## A screen of crystals that contain tellurium by density

To find which of 14 crystals that contain tellurium reached a density of 3.989 g/cm³, within 0.200 g/cm³, candidates were calculated singly with PET-OMAD-S in UPET 0.3.1. For each candidate, the mean atomic mass was known beforehand:

```
candidate      structure  mean atomic mass (u)
CdHg2Te3              C2                   149
CdTe         zinc blende                   120
ReW2TeO12           Pmmm                    55
TiTe           NiAs type                    88
Sc4GeSnTe8          C222                    99
Mg4Te3S            Pm-3m                    64
Ca2Mg4Te3S3         C2/m                    55
ZnTe5               Pmna                   117
Cd3Te2Se              C2                   112
Cd3TeS2             P3m1                    88
Cu3SbTe4           I-42m                   103
ZnPb2TeS2           I4mm                   112
HgPb2TeSe2          Immm                   150
Mg2PbTe2Se          Imm2                    98
```

Among crystals that contain tellurium, a higher mean atomic mass had mostly gone together with a higher density in earlier results. The search made use of this. The search began with CdHg2Te3, which gave 8.244 g/cm³. The value was too high, pointing to a lower mean atomic mass. The next candidate, Ca2Mg4Te3S3 with 55 u, gave 3.872 g/cm³. This was the crystal in question, since its value lay within the tolerance of the target.